The aim here is to find the biaxial strain in the (001) plane for which CoIrSiGe (P2_1) has a strain normal to the plane of -3.0 %, within 0.5 %, using PBE calculations in GPAW. Runs are limited to -3, -1.5, +1.5 and +3 %, and no intermediate settings are available.

Starting at -1.5 %, we obtain 2.7 %. So far the value is too high. It is known that a crystal that is stretched in a plane usually gets thinner across it. The search therefore moves to +3 %, which gives -3.0 %. At +3 % we obtain -3.0 %, which meets the target. In total, two runs were needed.